We search for the strain along [010] under uniaxial stress at which the volume per atom of Nb2O5 (C2/m) reaches 13.932 Å³ within 0.004 Å³, computing each run with PBEsol in Quantum ESPRESSO. Runs are possible only at 0, +0.5, +1 and +1.5 %, and the search therefore stays within this set.

The first run, at 0 %, gives 13.903 Å³.

So far the value is too low. We know that stretching a crystal usually gives it more volume. The next run therefore uses +1 % and returns 13.962 Å³.

A straight line through the last two runs reaches the target at about +0.49 %. The nearest available setting is +0.5 %, and it gives 13.934 Å³.

The value falls within the tolerance. We stop the search.